**Finding the share of Se replaced by S at which ZnSe (wurtzite) reaches a target volume per atom**

Target: a volume per atom of 20.40 Å³ ± 0.20 Å³ for ZnSe (wurtzite). Runs with SevenNet-0 in SevenNet 0.13.0 vary the share of Se replaced by S until the target is met. Runs are possible only at 0, 25, 50, 75 and 100 %.

At 25 %, the first result is 22.79 Å³. The value lies above the target, and a single point gives no direction. We therefore try 50 % and get 21.91 Å³. A linear estimate places the target at about 93 %. Since 100 % is the nearest available setting, the next run uses it and gives 20.26 Å³. With this result inside the tolerance, the search ends. It takes three runs in all.